Find the share of Na replaced by K at which NaN3 (C2/m) has a band gap of 4.35 eV, within 0.02 eV. The runs use PBEsol in GPAW 26.7.0. The search is restricted to 0, 33.3, 66.7 and 100 %, since no other settings can be run.

A first run at 66.7 % yields 4.31 eV. Too low. A single run does not tell the direction, so we try 0 % as well and get 3.96 eV. The last step went the wrong way, so the next run is at 100 %, on the other side. It gives 4.36 eV. This is within the tolerance, and the search stops here, after three runs.